For SnBiSbS4 (I-4m2), we look for the pressure that gives a volume per atom of 25.366 Å³, accepting a deviation of 0.070 Å³. The runs are done with Quantum ESPRESSO at the PBE level. Keep in mind that calculations are possible at 0, 1, 2 and 3 GPa and at no other settings.

We start at 0 GPa and obtain 25.886 Å³. Known from physics: pressure lowers the volume per atom. With the current value too high, the search moves to 1 GPa and obtains 25.399 Å³. That is close enough to the target, and no further run is needed.